### Searching crystals of space group I4mm that contain oxygen for a chosen volume per atom

The goal is a crystal with a volume per atom of 27.260 Å³, within 0.600 Å³, from a pool of 13 crystals of space group I4mm that contain oxygen. Calculations with PBEsol, run in the unnamed code, check the candidates one by one.

We already have the mean atomic mass of each crystal, as listed here.

```
candidate     mean atomic mass (u)
BaSr2CaSb2O                     87
BaHf2PbO6                       80
Na2InAgO2                       50
Sr2Ca2BiSbO                     86
Sr3ZrIrO7                       55
Sr3ZrRuO7                       47
ZrTi2N2O                        38
Mg2ZrTiO6                       28
LaGdCuO4                        61
TiGeTeO2                        56
BaPb3O4                        103
Y2BiSb3Br2O8                    65
Ba3ZrOsO7                       67
```

The search is guided by earlier results for crystals of space group I4mm that contain oxygen, in which a higher mean atomic mass usually came with a larger volume per atom.

1. First up is Na2InAgO2, which gives 16.857 Å³.
2. The result is too low. Aiming higher, we pick a candidate with a higher mean atomic mass, namely BaSr2CaSb2O with 87 u, and obtain 30.186 Å³.
3. A straight line through the last two results puts the target at a mean atomic mass of about 79 u. Of the crystals left, BaHf2PbO6 comes nearest, at 80 u, and gives 14.291 Å³.
4. A straight-line estimate from the last two runs calls for a mean atomic mass of around 86 u. Next comes Sr2Ca2BiSbO, the nearest remaining candidate at 86 u, which gives 27.395 Å³.

That matches the target of 27.260 Å³ within the tolerance, so the search ends with this crystal.